## Ni2Si (Pnma): adjusting thickness of a film with (001) faces to obtain a required mean nearest-neighbour distance

This brief records a search for the thickness of a film with (001) faces that brings the mean nearest-neighbour distance of Ni2Si (Pnma) to 2.300 Å, to within 0.001 Å, using PET-OMat-S as implemented in UPET 0.3.1. The runs were restricted to 3.5, 7, 10.5 and 14 Å, and no other settings can be evaluated.

The search begins at 7 Å, which gives 2.295 Å. This is too low. As a single run does not show which direction to take, a second run is made at 3.5 Å. It gives 2.289 Å. The value moved further from the target, so the other side is tried: at 10.5 Å, the value is 2.300 Å. The value is sufficiently close to the target of 2.300 Å, and the search is complete after three runs.